### Finding the biaxial strain in the (11-20) plane at which Co3Sn2S2 (R-3m) reaches a target density

In this exercise, we look for the biaxial strain in the (11-20) plane at which Co3Sn2S2 (R-3m) has a density of 7.37 g/cm³, to within 0.01 g/cm³. The calculations use PET-OMat-S in UPET 0.3.1. Keep in mind that runs exist for -3, -2, -1 and 0 % only.

We start at 0 % and get 7.20 g/cm³.

So far the value is too low. Since stretching a crystal usually lowers its density, the next run uses -2 %, which gives 7.38 g/cm³.

This lies within the tolerance of the target, so no further runs are needed.

For exactly 7.37 g/cm³, interpolating between the runs gives a setting of about -1.89 %.